# Screening crystals of space group Amm2 by mean nearest-neighbour distance

A mean nearest-neighbour distance of 1.913 Å, within 0.020 Å, is sought among 11 crystals of space group Amm2. The mean nearest-neighbour distance of each candidate is obtained separately from a SevenNet-0 calculation in SevenNet 0.13.0. Already known for all of them, the mean atomic mass is shown in the following table.

```
candidate	mean atomic mass (u)
Ba2TiPbO6	62.6
Ba2TiSnO6	53.7
FeCoB2	34.1
MnFe2Co2Ni7	57.9
Zr3HfO8	48.3
Li2NbBiO6	41.2
Li8GePbO8	25.7
HfVSi4	57.0
Nb2VRu3Si3	69.4
Sc3CdAg2Sn3	91.0
Ga4As3P	66.8
```

The choice is guided by earlier results for crystals of space group Amm2, in which the mean atomic mass and the mean nearest-neighbour distance mostly rise together. The calculation for Ba2TiSnO6, the first candidate, yields a mean nearest-neighbour distance of 2.145 Å. The value is too high, which points to a lower mean atomic mass. The next choice, Li2NbBiO6 at 41.2 u, yields 1.944 Å. By a linear estimate from the last two results, the target corresponds to a mean atomic mass near 39.3 u. The closest remaining candidate is FeCoB2 (34.1 u), which yields 1.961 Å. Contrary to the rule of thumb, FeCoB2 took the result further from the target, which shows that the mean atomic mass does not decide the matter alone. The search goes on. As the result is too high, the search moves to a lower mean atomic mass and takes Li8GePbO8 (25.7 u), which comes out at 1.915 Å. This meets the target of 1.913 Å within the tolerance, so this crystal is the match, after four runs.